A crystal with a set density of states near the Fermi level, chosen from crystals of space group I4/mmm that contain ruthenium

The task is to find, among 13 crystals of space group I4/mmm that contain ruthenium, a crystal whose density of states near the Fermi level lies within 0.1 states/eV per atom of 0.9 states/eV per atom. Candidates are calculated one after the other with r2SCAN in the unnamed plane-wave code. For each candidate, the mean nearest-neighbour distance is already known from earlier calculations and is given below.

| candidate | mean nearest-neighbour distance (Å) |
|---|---|
| PtRhRu2 | 2.685 |
| LaRu2As2 | 2.600 |
| Zr3RuN4 | 2.223 |
| AgRu3 | 2.683 |
| Al3Ru4Mo | 2.594 |
| Ru2Mo | 2.665 |
| Al3Ru2 | 2.540 |
| SrRu2As2 | 2.606 |
| Ru8W | 2.672 |
| RuMo2 | 2.668 |
| NiRu2Si6 | 2.381 |
| Nb2Ru | 2.761 |
| BaRu2P2 | 2.539 |

The search is guided by earlier results for crystals of space group I4/mmm that contain ruthenium, in which those with a larger mean nearest-neighbour distance mostly also have a higher density of states near the Fermi level.

Al3Ru2 is calculated first. Its density of states near the Fermi level is 0.2 states/eV per atom. This is too low, so a crystal with a larger mean nearest-neighbour distance is next: Nb2Ru, whose mean nearest-neighbour distance is 2.761 Å. It gives 0.9 states/eV per atom. This crystal is the one that was looked for, and the search ends after two runs.